### Tuning the distance to the site's neighbours of AlP (wurtzite) by share of Al replaced by Sn

For AlP (wurtzite), we need the share of Al replaced by Sn at which its distance to the site's neighbours comes to 2.615 Å within 0.010 Å. We find it with PBEsol runs in VASP. Only the settings 0, 5.56, 12.5 and 25 % are available for runs.

Starting at 5.56 %, the calculation yields 2.549 Å.

That is too low, and one run does not show which way to go, so a second run follows at 0 %. It gives 2.369 Å.

Wrong direction. We switch to 12.5 % on the other side and get 2.554 Å.

The step went the right way but not far enough, so we go on to 25 %. It gives 2.618 Å.

Since this falls within the tolerance, no further run is needed.